Finding among films that contain indium a crystal with a given band gap

This search looks among 9 films that contain indium for one whose band gap equals 2.06 eV, within 0.07 eV. Candidates are calculated one after the other with r2SCAN in GPAW. Previous calculations have determined the mean nearest-neighbour distance of each candidate. These values are collected in the table below.

```
candidate          crystal structure    film  mean nearest-neighbour distance (Å)
AlIn2As2P(010)                  Imm2  18.7 Å                                 2.49
Ga2InAs3(010)                 Cmc2_1   3.5 Å                                 2.44
In2Pd(010)                    I4/mmm   5.5 Å                                 2.86
AlInAs2(10-10)                 P-3m1  13.3 Å                                 2.61
InAs(110)                zinc blende  10.8 Å                                 2.63
InP(11-20)                  wurtzite   8.4 Å                                 2.52
Ga2InSbAs2(100)                 Imm2   4.2 Å                                 2.48
GaIn2Sb2As(11-20)               P3m1   6.6 Å                                 2.64
In2Ge(110)              antifluorite   9.5 Å                                 2.91
```

In earlier results for films that contain indium, the band gap mostly falls as the mean nearest-neighbour distance rises, so that a larger mean nearest-neighbour distance goes with a smaller band gap. The candidates are chosen accordingly. For the first candidate, InP(11-20), the calculation gives 1.84 eV. To bring the value up, the next candidate should have a smaller mean nearest-neighbour distance. The choice is Ga2InSbAs2(100), at 2.48 Å, which gives 1.58 eV. With Ga2InSbAs2(100), the result moved away from the target instead of toward it. The mean nearest-neighbour distance is a useful guide but not a complete one, and the search continues. Because the value is too low, the search turns to Ga2InAs3(010), which has a smaller mean nearest-neighbour distance (2.44 Å). The calculation gives 2.02 eV. That meets the target of 2.06 eV within the tolerance, and the search stops after three runs.